### The pressure that brings CoSi2 (fluorite) to a chosen Fermi velocity

At what pressure does the Fermi velocity of CoSi2 (fluorite) reach 7.51 ×10⁵ m/s, within 0.01 ×10⁵ m/s? Calculations with LDA in PySCF 2.15.1 answer the question. The atomic positions and cells come from an earlier relaxation with r2SCAN. The calculations could be run only at 0, 2, 4 and 6 GPa.

A first run at 0 GPa returns 7.44 ×10⁵ m/s. The first result, from an end of the range, was too low. All remaining settings lie on one side of it. The next choice is 4 GPa. That run returns 7.57 ×10⁵ m/s. A straight line through the last two runs reaches the target at about 2.2 GPa. The nearest available setting is 2 GPa, which gives 7.51 ×10⁵ m/s. This meets the target closely enough, and the search ends.